### Screening crystals that contain silicon for a chosen formation energy

Which of 13 crystals that contain silicon has a formation energy of -0.3802 eV/atom, within 0.0900 eV/atom? The search answers this by calculating one candidate at a time with r2SCAN in VASP.

The table shows the volume per atom for each candidate. These values were obtained in earlier calculations.

| candidate | volume per atom (Å³) |
|---|---|
| Zr3SiO8 (Amm2) | 10.881 |
| Ti3NbSi4 (Pmm2) | 15.115 |
| Si3Ge2SnPb2C4 (P1) | 17.322 |
| Si3Ge5Pb2 (Imm2) | 24.821 |
| Si11Sn (C2) | 21.125 |
| SiSn (Pnnm) | 26.980 |
| ZrTaNb2Si8 (C222) | 15.020 |
| TiSi4C5 (R3m) | 10.877 |
| Ca3Hf3Si2C2 (P-4m2) | 19.382 |
| Si3Ge2Sn3 (P1) | 23.728 |
| SiCO4 (P-6m2) | 13.291 |
| Si5Sn3 (P-43m) | 25.211 |
| SiCO4 (Imm2) | 12.313 |

Among crystals that contain silicon, a larger volume per atom mostly goes with a higher formation energy. The search uses this to pick candidates.

A first calculation for ZrTaNb2Si8 yields a formation energy of -0.4836 eV/atom. Too low a value calls for a larger volume per atom. The next candidate is Ti3NbSi4, at 15.115 Å³. The result is -0.4294 eV/atom. This value is close enough to the target. No further crystal is checked.